For TiTaNb5N7 (I4mm), the pressure giving a density of 8.805 g/cm³ within 0.010 g/cm³ is located with PW91 calculations in SIESTA. Results can be obtained at 0, 2, 4 and 8 GPa and at no intermediate or additional settings.

The calculation at 0 GPa yields 8.747 g/cm³. It is known that pressure raises the density. With the current value too low, 2 GPa was therefore chosen next, and 8.804 g/cm³ was obtained. With this, 8.805 g/cm³ is matched within the tolerance after two runs, and the search is closed.